### How the shear strain between [110] and [001] controls the minimum direct gap of GaAs (zinc blende)

Calculations with PBEsol in GPAW are used to find a shear strain between [110] and [001] for GaAs (zinc blende). At that setting, the minimum direct gap should equal 0.38 eV within 0.01 eV. Only the settings 0, +2.25, +4.5 and +6.75 % can be computed. Values between them are not available.

The first run, at +2.25 %, gives 0.29 eV. The value is too low, but one run gives no direction. A further run at +6.75 % is needed. It yields 0.19 eV. Drawing a straight line through the last two points, we expect the target near -1.8 %. The run at 0 %, the nearest setting, gives 0.38 eV. This lies within the tolerance of the target, so the search ends.

The table below lists all runs described above, in the order in which they were made.

```
strain (%)  minimum direct gap (eV)
2.25                           0.29
6.75                           0.19
0                              0.38
```